### Screening crystals that contain carbon by formation energy

We search 14 crystals that contain carbon for a formation energy of 0.687 eV/atom, allowing 0.050 eV/atom. One candidate at a time is calculated with rVV10 in VASP.

From earlier calculations, the candidates have the following volumes per atom:

```
candidate	volume per atom (Å³)
H3CI (P2_1/c)	15.59
AlBSeC (P3m1)	12.81
Si3SnPbC3 (P3m1)	15.66
PH2C8SF3 (P-1)	12.12
TaNbC (P3m1)	14.40
Se2C (Pa-3)	29.04
TiSi3SnC3 (P3m1)	13.68
Ti2CS2 (I4/mmm)	17.89
GePb5C4 (P3m1)	22.30
Cu2C2SN2O (Pm)	15.95
Ge2Te5SeC (P3m1)	27.11
Se2C (Pnma)	28.24
Si4GeC3 (P3m1)	13.74
TaW2CN2 (P-6m2)	10.88
```

Guide for the search: in earlier results for crystals that contain carbon, a larger volume per atom mostly came with a higher formation energy.

First comes Cu2C2SN2O, whose formation energy is -0.115 eV/atom. Below the target: the next choice is Ge2Te5SeC, with a larger volume per atom of 27.11 Å³, giving 0.456 eV/atom. The result is too low. With a larger volume per atom of 29.04 Å³, Se2C (Pa-3) is next and gives 0.680 eV/atom. Se2C (Pa-3) reaches the target, at 0.680 eV/atom, after three runs in total.